# ZrPtS4 (P2/m): biaxial strain in the (100) plane required for a target band gap

The aim is the biaxial strain in the (100) plane that brings the band gap of ZrPtS4 (P2/m) to 0.58 eV, within 0.01 eV. Calculations with rev-vdW-DF2 in CP2K answer this. Runs exist for -3, -2, -1 and 0 % and for no other setting.

The first run, at -1 %, gives 0.56 eV. The value is too low. Since a single run gives no direction, a second run follows at -2 %, giving 0.51 eV.

The result moved away from the target, so the next run is at 0 % in the opposite direction. It gives 0.59 eV. The target of 0.58 eV is thus met within tolerance, after three runs. Between the runs, interpolation gives about -0.33 % for exactly 0.58 eV.

The following table collects all runs from the preceding description, in the order in which they were made.

```
strain (%)  band gap (eV)
-1                   0.56
-2                   0.51
0                    0.59
```